Runs with optB88-vdW in CP2K are used to find the pressure that brings the lattice parameter a of CdGeSn2O4 (Cm) to 4.94 Å, within 0.01 Å. Calculations are available only at 0, 1.5, 3 and 4.5 GPa.

The first run, at 0 GPa, gives 5.01 Å.
So far the result is too high, and pressure usually shortens the lattice parameters. The search therefore continues with 3 GPa, giving 4.89 Å.
The last two runs, joined by a straight line, point to about 1.7 GPa. At 1.5 GPa, the nearest available setting, the value is 4.93 Å.
The result is within the tolerance, and no further run is needed.